Goal: find which of 11 crystals with the rock-salt structure has a band gap of 1.65 eV, within 0.20 eV. Candidates are calculated one at a time with PBE0 in PySCF. All calculations use structures relaxed with PBE. Each candidate's mean atomic mass is known beforehand:

| candidate | mean atomic mass (u) |
|---|---|
| SrS | 60 |
| RbF | 52 |
| CsBr | 106 |
| CsCl | 84 |
| KBr | 60 |
| NaCl | 29 |
| AgI | 117 |
| KCl | 37 |
| CdS | 72 |
| PbS | 120 |
| RbBr | 83 |

The choice is guided by earlier results for crystals with the rock-salt structure: there, a higher mean atomic mass mostly means a smaller band gap. We start with CsBr. Its band gap comes out as 6.22 eV. The result is above the target, so the next candidate has a higher mean atomic mass. PbS, at 120 u, gives 1.65 eV. The target of 1.65 eV is met, and the search ends with this crystal.